This search aims to find which of 10 films with (100) faces reaches a band gap of 2.962 eV, to within 0.100 eV. The calculations use PBEsol in the unnamed plane-wave code, one crystal after another.

Earlier calculations already provide the mean nearest-neighbour distance of each candidate, listed in the table below.

| candidate | crystal structure | film | mean nearest-neighbour distance (Å) |
|---|---|---|---|
| Ga3As2P(100) | Imm2 | 3.9 Å | 2.34 |
| Y2O3(100) | C2/m | 4.5 Å | 2.18 |
| HgSO4(100) | Pmn2_1 | 9.8 Å | 1.61 |
| KAuS(100) | Cmcm | 12.5 Å | 2.59 |
| Hf4Ti2Si3(100) | – | 10 Å, Ti at the surface | 2.65 |
| Ti2Ta5W5Mo3(100) | – | 8 Å, Ti at the surface | 2.61 |
| MgBi2O6(100) | P4_2/mnm | 7.3 Å | 2.05 |
| TeO2(100) | P4_12_12 | 7.3 Å | 1.89 |
| Nb8In(100) | I4/mmm | 14.7 Å | 2.77 |
| Zn3Ru(100) | – | 7 Å, Zn at the surface | 2.54 |

Past results for films with (100) faces suggest that a larger mean nearest-neighbour distance mostly comes with a smaller band gap. The search leans on that tendency when picking candidates.

1. The first candidate is Zn3Ru(100), and its band gap comes out at 0.000 eV.
2. The value lies below the target. A smaller mean nearest-neighbour distance is needed, and TeO2(100), with 1.89 Å, gives 2.900 eV.

The result sits close enough to the target to settle the matter, and the search ends with this crystal after two runs.